# Searching among crystals that contain chromium for a given mean nearest-neighbour distance

Which of 12 crystals that contain chromium has a mean nearest-neighbour distance of 1.952 Å, to within 0.020 Å? The mean nearest-neighbour distance is calculated with PBE in VASP 6.6.1, one candidate at a time. We start from the following table, which gives the known mean atomic mass of each candidate.

| candidate | mean atomic mass (u) |
|---|---|
| LiCrC2O6 (R32) | 18 |
| K6CrRhF12 (R-3m) | 31 |
| Cr2C (P-31m) | 39 |
| VCrN2 (Pmm2) | 33 |
| TiCrCN (R3m) | 31 |
| CrAl3O6 (R3) | 23 |
| CrH2 (fluorite) | 18 |
| Cr3Co3Bi2 (P-6m2) | 94 |
| NbCrO4 (Imm2) | 35 |
| CrFeNi2P2 (P-62m) | 48 |
| Cr3GaN (Pm-3m) | 48 |
| Nb2CrN3 (I4/mmm) | 47 |

Among crystals that contain chromium, a higher mean atomic mass has mostly gone with a larger mean nearest-neighbour distance in earlier results, and this guides which candidate to try.

We begin with Nb2CrN3, and its mean nearest-neighbour distance is found to be 2.110 Å.

Too high, so a lower mean atomic mass is wanted. We take NbCrO4 (35 u), which yields 1.884 Å.

From a linear estimate, a mean atomic mass of about 39 u should hit the target. Of the remaining crystals, Cr2C is closest at 39 u, and its result is 1.952 Å.

So this is the crystal we were seeking, and no further candidates need be examined.